The goal is a mean nearest-neighbour distance of 2.394 Å, within 0.006 Å, among 9 crystals of space group P1 that contain sulfur. The candidates are calculated one by one with Stillinger-Weber in LAMMPS. Below, each candidate is shown with its mean atomic mass, known beforehand.

| candidate | mean atomic mass (u) |
|---|---|
| ZnCd4HgSe5S | 95.21 |
| Hg4TeSeS2 | 134.13 |
| Zn2CdSe2S | 72.20 |
| ZnCd8Hg3Se10S2 | 100.84 |
| Zn3Cd2HgS6 | 67.83 |
| Zn3Cd8HgSe10S2 | 89.58 |
| Zn4TeSeS2 | 66.53 |
| Cd4TeSeS2 | 90.04 |
| Zn4Cd8Te4SeS7 | 82.27 |

The choice is guided by a pattern seen in earlier results for crystals of space group P1 that contain sulfur: a higher mean atomic mass mostly comes with a larger mean nearest-neighbour distance.

A first calculation for ZnCd8Hg3Se10S2 gives a mean nearest-neighbour distance of 2.561 Å. The target lies below this value. The next crystal should have a lower mean atomic mass, and Zn3Cd2HgS6, at 67.83 u, is chosen. Its result is 2.393 Å. This is the crystal we were looking for, so the search ends here, after two runs.